**Minimum direct gap of crystals of space group P-1: search for a target value**

The search looks among 10 crystals of space group P-1 for one with a minimum direct gap of 1.65 eV, within 0.07 eV. Candidates are calculated one by one with r2SCAN+D3(BJ) in VASP 6.6.1. The table lists the formation energy of each candidate from earlier calculations.

```
candidate      formation energy (eV/atom)
Te6H2C7                              0.63
H2C9S2N2Cl2                          0.02
Ga2Ge4O11                           −1.85
PH2SeC8F3                           −0.29
PdH12C12N2Cl4                       −0.24
MnS2                                −0.56
NiH12C12N2Cl4                       −0.25
Hf3Se2S4                            −1.78
PBr2                                −0.53
PtH12C12N2Cl4                       −0.23
```

The choice among crystals of space group P-1 is guided by earlier results. Within crystals of space group P-1, a higher formation energy mostly comes with a smaller minimum direct gap. The first candidate is MnS2, with a minimum direct gap of 0.41 eV. The target lies above this value, so Ga2Ge4O11, at a lower formation energy of −1.85 eV/atom, is calculated next: 2.55 eV. The result exceeds the target. Hf3Se2S4, whose formation energy is higher at −1.78 eV/atom, follows and gives 1.69 eV. This crystal meets the target of 1.65 eV, so the search stops here.